Target band gap for MoTe2 (single layer): scan of share of Te replaced by Se

The band gap of MoTe2 (single layer) is to reach 1.85 eV within 0.02 eV. The share of Te replaced by Se needed is found by calculations with HSE06@PBE in GPAW. Crystal structures relaxed with PBE before these calculations. Only the settings 0, 16.7, 50, 83.3 and 100 % are available for runs.

The first run, at 100 %, gives 1.93 eV. 50 % is tried next, as the first run, made at the outermost setting, came out too high and left settings on one side only. Result: 1.69 eV.

A straight line through the last two results points to about 83 %. The nearest setting, 83.3 %, gives 1.86 eV. The search is complete after three runs, as this result lies within tolerance.